## Finding the biaxial strain in the (001) plane that gives TiTa2NbC4 (P2/m) the wanted mean nearest-neighbour distance

Task: find the biaxial strain in the (001) plane at which the mean nearest-neighbour distance of TiTa2NbC4 (P2/m) reaches 2.2056 Å, within 0.0010 Å. Each trial is an r2SCAN calculation in VASP. Keep in mind that calculations are possible at -0.75, 0, +0.75 and +1.5 % only.

A first calculation at 0 % yields 2.2133 Å. So far the result is too high, and it is known that stretching a crystal usually moves its atoms apart. The search therefore continues with -0.75 % and obtains 2.2054 Å. This result lies within the tolerance, and the search ends here. Exactly 2.2056 Å corresponds, by interpolation between the runs, to about -0.731 %.